### Search over pressure for a target lattice parameter c of TaC (P3m1)

Which pressure gives TaC (P3m1) a lattice parameter c of 27.264 Å within 0.020 Å? Calculations with PET-MAD-S 1.6 in UPET answer this. Runs are restricted to 0, 2, 4, 6 and 8 GPa, with no intermediate settings possible.

The search begins at 2 GPa, with a result of 27.516 Å. Because pressure usually shortens the lattice parameters, a value that is too high points to 4 GPa as the next setting. That run gives 27.417 Å. A straight line through the two latest results crosses the target at roughly 7.1 GPa. With 8 GPa as the nearest available setting, the run gives 27.224 Å. With the target bracketed by the runs at 4 GPa and 8 GPa, the run at 6 GPa gives 27.320 Å. Neither 6 GPa nor 8 GPa gives a result within the tolerance, although the target of 27.264 Å lies between them and no setting exists in between. The best is 8 GPa, with 27.224 Å. A straight line through both results meets the target at roughly 7.2 GPa.